For CoNi2PdSi8 (Cm), the task is to locate the biaxial strain in the (010) plane that gives a volume per atom of 14.09 Å³, with a tolerance of 0.01 Å³. The runs are done with MACE-MPA-0 in MACE. The calculations can only be run at the following settings: -0.8, 0, +0.8 and +1.6 %.

Our first run is at 0 %. It gives 13.99 Å³. As stretching a crystal usually gives it more volume, and the present value is too low, the search moves towards +1.6 %. With this setting we obtain 14.18 Å³.

A linear estimate based on the last two runs places the target at roughly +0.84 %. At +0.8 %, the closest setting we can use, the result is 14.09 Å³. With this value inside the tolerance, the search is complete after three runs.